For YCN (C2/m), runs with HSE06 in VASP were used to locate the thickness of a film with (010) faces that gives a band gap of 0.684 eV ± 0.020 eV. Structural relaxation was carried out separately, with r2SCAN, before the properties were computed. The search is restricted to the computed settings, namely 3.7, 5.6, 7.4 and 9.3 Å.

At 7.4 Å, the initial calculation yields 1.043 eV. The result lies above the target. To establish the direction, a second calculation is performed at 9.3 Å, which yields 1.122 eV.

The last step moved away from the target, so the next run is made on the other side, at 5.6 Å. It gives 0.959 eV. The direction was correct, but the target was not yet reached. At 3.7 Å, the result is 0.683 eV. With this result the target of 0.684 eV is met within the tolerance, and the search ends.